The task is to find a crystal among 8 crystals that contain phosphorus whose density is 3.32 g/cm³. A deviation of 0.07 g/cm³ is allowed. We calculate one candidate after another with GFN1-xTB in tblite 0.8.0.

The mean atomic mass is already known for each candidate. The table lists it.

```
candidate          mean atomic mass (u)
Al2GaInP4 (P-42m)                    45
B7P2N5 (I-4m2)                       15
Al2Ga4As3P3 (P1)                     54
GaB5PN5 (Amm2)                       19
Al2AsP (C2)                          40
GaIn4As2P3 (Cm)                      77
AlB4PN4 (R3m)                        16
In4P3N (P-43m)                       71
```

Earlier data on crystals that contain phosphorus help here. In these, the density is mostly higher where the mean atomic mass is higher. This tells us which candidate to try.

The first calculation is for Al2AsP. It gives 3.09 g/cm³. The result is below the target. The next candidate should have a higher mean atomic mass. We take Al2GaInP4, whose mean atomic mass is 45 u. It gives 3.32 g/cm³. This is the crystal we were looking for. The search stops here.